This page records a search for the biaxial strain in its plane that brings the band gap of In4Se3S (single layer) to 1.607 eV (tolerance 0.020 eV), using SCAN in GPAW. I used structures that had already been relaxed with r2SCAN. Runs are possible at 0, +0.8, +1.6 and +2.4 % and at no other settings.

I started at 0 %, which gives 1.884 eV. Since the starting setting was already an extreme one and the result was too high, I could only move in one direction. The next run, with +0.8 %, gives 1.738 eV. Drawing a straight line through the last two results puts the target near +1.52 %. So next is +1.6 %, giving 1.595 eV. The target of 1.607 eV is met within the tolerance, and the search stops.